### A search among crystals of space group R3m for a given maximum zone-centre phonon frequency without LO shift

A maximum zone-centre phonon frequency without LO shift of 231 cm⁻¹, within 20 cm⁻¹, is to be found among 14 crystals of space group R3m. Calculations with r2SCAN in the unnamed code are carried out for one candidate at a time. The table below lists the mean nearest-neighbour distance of the candidates, as obtained in earlier calculations.

| candidate | mean nearest-neighbour distance (Å) |
|---|---|
| TaWMoC2 | 2.146 |
| YSc2In2N5 | 2.300 |
| Ga5SbAs3P | 2.443 |
| Al4Sb3As | 2.591 |
| CuInS2 | 2.352 |
| Si3Ge4Pb | 2.433 |
| Al3GaInP5 | 2.381 |
| Y2O3 | 2.209 |
| Ga3InBAs5 | 2.364 |
| ZnCdSeS | 2.457 |
| Ga3InSb4 | 2.674 |
| B4P3N | 1.818 |
| TaVWC2 | 2.115 |
| Cd5Te2SeS2 | 2.626 |

Among crystals of space group R3m, earlier results indicate that the maximum zone-centre phonon frequency without LO shift is mostly lower where the mean nearest-neighbour distance is larger. The candidates are selected with this in mind.

A value of 633 cm⁻¹ results for Ga3InBAs5, the first candidate. The value is too high. The next candidate is therefore Ga3InSb4, whose mean nearest-neighbour distance is larger, at 2.674 Å, and for which 219 cm⁻¹ is obtained. The target of 231 cm⁻¹ is met within the tolerance, and the search among the crystals ends here.